We search for the strain along [100] under uniaxial stress at which the density of CdZnS2 (P-4m2) reaches 4.381 g/cm³ within 0.005 g/cm³, using PBE calculations in CP2K 2026.2. The available settings are limited to -4.5, -3, -1.5 and 0 %.

A first run at 0 % gives a value of 4.343 g/cm³. We know that stretching a crystal usually lowers its density. As the present value is too low, the search continues with −3 % and obtains 4.396 g/cm³. The last two runs define a straight line that meets the target at about −2.2 %. We therefore calculate at −1.5 %, the nearest option, which gives 4.369 g/cm³. The target of 4.381 g/cm³ falls between the results of the adjacent settings −3 % and −1.5 %. Both miss the tolerance, so the search finds no suitable setting. The best of the two is −1.5 %, which gives 4.369 g/cm³, and a straight line between the results meets the target at about −2.2 %.